### Which of the crystals that contain titanium has the required density

Which of 11 crystals that contain titanium has a density of 6.2 g/cm³, within 0.2 g/cm³? We calculated the density for one candidate at a time with PET-OMat-S in UPET. The mean atomic mass is already known for each candidate:

| candidate | structure | mean atomic mass (u) |
|---|---|---|
| Ti3PtSi4 | Pm | 56 |
| HfTiV2Si8 | Cm | 46 |
| TiAl2Ag | P4/mmm | 52 |
| Ti2SiGe | C2/m | 49 |
| TiWN | I4_1md | 82 |
| TiGaNi2 | Heusler | 59 |
| TiMo4 | I4/m | 86 |
| Ti2SnC | P6_3/mmc | 57 |
| TiWSiC | Pmm2 | 68 |
| Ti3TaMn4 | Pmmm | 68 |
| Ti2NiW | P4/mmm | 85 |

For crystals that contain titanium, earlier results show that a higher mean atomic mass mostly goes with a higher density. The choice of candidate follows this.

1. Starting with TiWN, we obtain 11.0 g/cm³.
2. The value is too high, so the next candidate, HfTiV2Si8, has a lower mean atomic mass (46 u). It yields 5.4 g/cm³.
3. From the last two runs, a linear estimate points to a mean atomic mass of about 51 u. TiAl2Ag, with 52 u, is closest among the rest and yields 5.4 g/cm³.
4. The result is below the target, so we moved to TiGaNi2, whose mean atomic mass is higher at 59 u. It gives 7.7 g/cm³.
5. Linearly, the target should lie at a mean atomic mass of about 54 u. The nearest remaining crystal is Ti3PtSi4 (56 u), which gives 6.3 g/cm³.

This crystal matches the target of 6.2 g/cm³, and the search stops.